The question is which strain along [001] under uniaxial stress gives TiPtGe (half-Heusler) an electronic permittivity of 19.89, with a tolerance of 0.01. Runs with PBE in VASP settle it. The calculations cover only the settings 0, +0.8, +1.6 and +2.4 %.

We begin at +1.6 % and obtain 19.97. The result lies above the target. Since a single run does not show the direction, we try 0 % next and obtain 19.83. A straight line through the two latest runs meets the target near +0.69 %. The closest setting on offer is +0.8 %. It returns 19.89. With this value inside the tolerance, the search stops. It takes three runs in all.